This memo records a search for the pressure at which InBN2 (R3m) has a volume per atom of 10.58 Å³, within 0.02 Å³, using PBE in GPAW 26.7.0. The set of permitted settings is 0, 2, 4 and 8 GPa. Runs outside this set are not possible.

At 0 GPa, the first result is 10.70 Å³.

Pressure lowers the volume per atom. With the value too high, this points to 2 GPa as the next setting. Result: 10.57 Å³. This is within tolerance of the target, and the search ends.